We want to find the biaxial strain in the (10-10) plane at which the volume per atom of ZnCO3 (R-3c) reaches 9.699 Å³, within 0.020 Å³. We answer this with calculations using PET-OMat-S in UPET. The runs are limited to -3, -2, -1 and 0 %.

The first run is at 0 %. It gives 9.813 Å³.

It is known that stretching a crystal usually gives it more volume. The current value is too high, so the next setting was -1 %. This run gave 9.687 Å³.

This result is within the tolerance. The search took two runs in total.

An interpolation between the runs puts the exact value of 9.699 Å³ at about -0.90 %.